Aim: the biaxial strain in the (0001) plane that brings the density of W2TeSeS2 (P3m1) to 9.215 g/cm³, within 0.020 g/cm³. Method: r2SCAN+D3(BJ) in GPAW 26.7.0. The protocol allows runs at -3, -2, -1 and 0 % and at no other settings.

The first run, at 0 %, gives 8.784 g/cm³.

So far the value is too low. It is known that stretching a crystal usually lowers its density. I therefore choose −2 % as the next setting and obtain 9.073 g/cm³.

The linear estimate from the last two runs is about −3.0 %. The closest setting is −3 %. It gives 9.223 g/cm³.

With this the target is met, and I close the search after three runs.